Among 12 crystals that contain nitrogen, a crystal with a band gap of 3.96 eV (tolerance 0.10 eV) is sought. Candidates are calculated one after the other with LDA (VWN) using FLEUR. The calculations were performed on structures previously relaxed at the PBEsol level.

The mean atomic mass of each candidate is already known and is listed below.

| candidate | structure | mean atomic mass (u) |
|---|---|---|
| Zr3Si3N8 | R-3m | 34 |
| Si3N4 | I-43d | 20 |
| YSc2N3 | P-3m1 | 37 |
| Ti2TaC2N | P-3m1 | 52 |
| ZrN | NiAs type | 53 |
| YScInN3 | Imm2 | 48 |
| MgSiN2 | I-42d | 20 |
| Ti3Nb2N5 | Immm | 40 |
| Ti2NbN3 | I4/mmm | 38 |
| Sc5AlN6 | P-6m2 | 28 |
| YAl5N6 | P2/m | 26 |
| MgGeN2 | P3m1 | 31 |

In earlier results for crystals that contain nitrogen, the mean atomic mass and the band gap mostly change in opposite directions: a higher mean atomic mass is accompanied by a smaller band gap. The choice of candidates follows this trend.

The first candidate is MgGeN2, and its band gap comes out as 0.22 eV. Too low a value calls for a lower mean atomic mass, and Si3N4, with 20 u, is calculated next, yielding 3.93 eV. The target, 3.96 eV, is met by this crystal, which is therefore the one sought.